The target is a uniaxial stress of 0.219 GPa for Na5InSe2S2 (P2_1), within 0.020 GPa. The setting to vary is the strain along [001] under uniaxial stress. Each run uses PET-MAD-S 1.6 in UPET. We can run the calculation at -1, -0.5, +0.5 and +1 % only.

We begin at +0.5 % and get 0.102 GPa. The result is too low. Recall that more stretching needs more tensile stress. We therefore try +1 % and get 0.206 GPa. The value lies within the tolerance, so we stop.